**Screening crystals that contain oxygen by their mean nearest-neighbour distance**

Calculations with r2SCAN in VASP are used to identify which of 10 crystals that contain oxygen reaches a mean nearest-neighbour distance of 1.9707 Å, within 0.0080 Å, by taking the candidates one at a time.

We already have the mean atomic mass for all candidates, and it is listed below.

\begin{tabular}{lr}
\hline
candidate & mean atomic mass (u) \\
\hline
GaAuO2 (P6\_3/mmc) & 74.7 \\
SrAl2PbO6 (R32) & 44.5 \\
MgCd3Cu2O6 (P31m) & 48.7 \\
Nb2O2F3 (C2/c) & 39.3 \\
Ba3SrNb2O9 (P6\_3/mmc) & 55.3 \\
GeC2O6 (C222) & 21.4 \\
Ti2NbVO8 (Pmmm) & 30.6 \\
KScHf2O6 (P4/mmm) & 53.7 \\
CaZn5O6 (P3m1) & 38.6 \\
LaNbO4 (Cmmm) & 49.3 \\
\hline
\end{tabular}

The choice of candidates is guided by what earlier results show for crystals that contain oxygen, namely that those with a higher mean atomic mass mostly have a larger mean nearest-neighbour distance.

For the first candidate, Ba3SrNb2O9, the mean nearest-neighbour distance is found to be 2.1584 Å.

That result is too high, so a crystal with a lower mean atomic mass comes next: SrAl2PbO6, whose mean atomic mass is 44.5 u. It gives 1.9817 Å.

A straight line through the last two results puts the target at a mean atomic mass of about 43.8 u. Of the candidates left, Nb2O2F3 comes nearest, at 39.3 u, and it gives 2.0101 Å.

With Nb2O2F3, the value moved away from the target rather than toward it. This shows that the mean atomic mass is not the only factor, and the search goes on. Because the last value is too high, the next candidate should have a lower mean atomic mass. Ti2NbVO8, at 30.6 u, is chosen and yields 1.9682 Å.

Because this result meets the target of 1.9707 Å within the tolerance, this crystal is the one the search was after.